## The formation energy of crystals that contain titanium and the search for a given value

Which of 12 crystals that contain titanium has a formation energy of -1.48 eV/atom, within 0.04 eV/atom? To find out, I calculated the formation energy of the candidates one at a time with rVV10 in VASP. From earlier calculations, the mean nearest-neighbour distance of every candidate is already known. The values are as follows.

| candidate | structure | mean nearest-neighbour distance (Å) |
|---|---|---|
| Ti4AlGeC2 | P-6m2 | 2.3038 |
| HfTi3AlN3 | P-6m2 | 2.2332 |
| HfTiSe6 | Pm | 2.5953 |
| Ti4AlPbC2 | P-6m2 | 2.3506 |
| TiGaS2Br2 | Pmm2 | 2.5282 |
| Ti4AlSnC2 | P-6m2 | 2.3367 |
| TiVS4 | P-3m1 | 2.4134 |
| TiSnSe2S2 | P3m1 | 2.5885 |
| Ti3WTe8 | P-6m2 | 2.8107 |
| TiNb | CsCl type | 2.8416 |
| Ti4AlSiC2 | P-6m2 | 2.2897 |
| TiSnTe4 | P3m1 | 2.9174 |

To choose the next candidate, I relied on earlier results for crystals that contain titanium: those with a larger mean nearest-neighbour distance mostly show a higher formation energy.

The first calculation, for TiSnTe4, gave -0.31 eV/atom. That is too high, so I took a crystal with a smaller mean nearest-neighbour distance next: HfTi3AlN3, with a mean nearest-neighbour distance of 2.2332 Å. It gave -1.48 eV/atom. This crystal is therefore the one sought, found after two runs.